A mean nearest-neighbour distance of 3.22 Å, within 0.04 Å, is looked for among 9 crystals that contain magnesium. Candidates are calculated singly with LAK in VASP. The mean atomic mass is already known for each candidate and is listed below.

\begin{tabular}{lrr}
\hline
candidate & structure & mean atomic mass (u) \\
\hline
MgS2 & Pa-3 & 29 \\
MgGeN2 & R3m & 31 \\
Mg2Pb & CdI2 type & 85 \\
MgSe & wurtzite & 52 \\
CaMgTe4 & P2\_1/c & 96 \\
MgTi2O5 & Cmcm & 25 \\
MgSiN2 & R3m & 20 \\
MgCdS2 & P4/mmm & 50 \\
MgB2 & P6/mmm & 15 \\
\hline
\end{tabular}

Earlier results for crystals that contain magnesium show that those with a higher mean atomic mass mostly have a larger mean nearest-neighbour distance. This was used to guide the choice of candidates.

First, MgCdS2 is tried, giving 2.70 Å.

The result is below the target. Mg2Pb, whose mean atomic mass is higher (85 u), is calculated next, and 3.21 Å is obtained.

The search is complete at this point. The crystal sought is this one, found after two runs.